Aim: find among 12 crystals of three elements one whose mean nearest-neighbour distance is 2.1565 Å, within 0.0500 Å. Candidates are run one by one with vdW-DF-cx in SIESTA 5.4.2. Below, for each candidate, is its mean atomic mass, which is known beforehand.

```
candidate  structure  mean atomic mass (u)
SiGeO4        P2_1/c                  27.5
K5ICl4          R-3m                  46.4
AlB2N3            Cm                  15.1
CdHg4Te5        Imm2                 155.3
TaWS4          P-3m1                  82.2
CrCoO3           R3c                  31.8
Rb2SnCl6       Fm-3m                  55.8
HfSiSe        P4/nmm                  95.2
CuScO2          R-3m                  35.1
NaBiSe2         R-3m                  97.5
GeSnO2        P4/nmm                  55.8
InBP2            R3m                  46.9
```

The choice is steered by earlier results for crystals of three elements, in which mean atomic mass and mean nearest-neighbour distance mostly rise together, a higher mean atomic mass going with a larger mean nearest-neighbour distance. A first run on NaBiSe2 returns a mean nearest-neighbour distance of 2.9906 Å. Since that is too high, CuScO2 is run next for its lower mean atomic mass (35.1 u). It gives 1.9084 Å. By a linear estimate the target sits at a mean atomic mass of about 49.4 u, so the next candidate is InBP2, with 46.9 u, the nearest of those left. Result: 2.1431 Å. This crystal is the one sought, and the search ends.